Calculations with PBEsol (Quantum ESPRESSO 7.5) are used to find the strain along [0001] under uniaxial stress that brings the bulk modulus of AlBSbP (P3m1) to 83.0 GPa, within 0.4 GPa. Calculations are available only at the following settings: 0, +0.8, +1.6 and +2.4 %.

Starting at 0 %, the calculation returns 90.8 GPa. With the first result, obtained at the end of the range, exceeding the target, the remaining candidates all lie on one side. +0.8 % follows and yields 88.2 GPa.

A straight line through the last two runs reaches the target at about +2.40 %. The nearest available setting, +2.4 %, gives 82.8 GPa. This lies within the tolerance, and the search ends.